## Finding the pressure that gives AuSb2 (Pa-3) the wanted Grüneisen parameter

The question for AuSb2 (Pa-3) is at which pressure its Grüneisen parameter reaches 1.407, within 0.020. I am answering it with PBEsol calculations in VASP 6.6.1. For this question I am limited to the settings 0, 2, 4 and 8 GPa, and I cannot place runs between them.

At 0 GPa I get 1.502.

Since the first value, taken at one end of the available settings, was too high, the remaining candidates all lie on a single side. Next comes 4 GPa, and it gives 1.338.

A straight line through the last two runs reaches the target at about 2.3 GPa. The nearest available setting is 2 GPa, which gives 1.417.

Since this is within the tolerance, no further runs were needed.

The following table gathers the runs discussed above, listed in the sequence in which I performed them.

```
pressure (GPa)  Grüneisen parameter at 300 K
0                                      1.502
4                                      1.338
2                                      1.417
```